The aim is to find, among 15 crystals of two elements, one whose Fermi velocity is 4.7 ×10⁵ m/s within 0.1 ×10⁵ m/s. Candidates are done one at a time, with PBE in CP2K. The geometries come from an earlier relaxation with PBE+D3(BJ). The mean atomic mass of each candidate is listed below. These values are already known.

```
candidate  structure  mean atomic mass (u)
TaTe2           R-3m                   145
VSe2       CdI2 type                    70
ZrTe2      CdI2 type                   115
PdS2       CdI2 type                    57
WN            I4/mmm                    99
WGe2          I4/mmm                   110
VS2        CdI2 type                    38
TaS2             R3m                    82
IrTe2      CdI2 type                   149
PtTe2      CdI2 type                   150
TiN           I4/mmm                    31
WP2           I4/mmm                    82
TaS2       CdI2 type                    82
NbSe2            R3m                    84
WSe3       ReO3 type                   105
```

In crystals of two elements, mean atomic mass and Fermi velocity mostly rise together, according to earlier results. So a higher mean atomic mass points to a higher Fermi velocity. This guides the choice. The first candidate is VSe2. Its Fermi velocity comes out at 3.2 ×10⁵ m/s. Since this falls short of the target, the search moves to a higher mean atomic mass. WGe2 has 110 u and gives 4.8 ×10⁵ m/s. This crystal is the one sought. No further candidates need checking.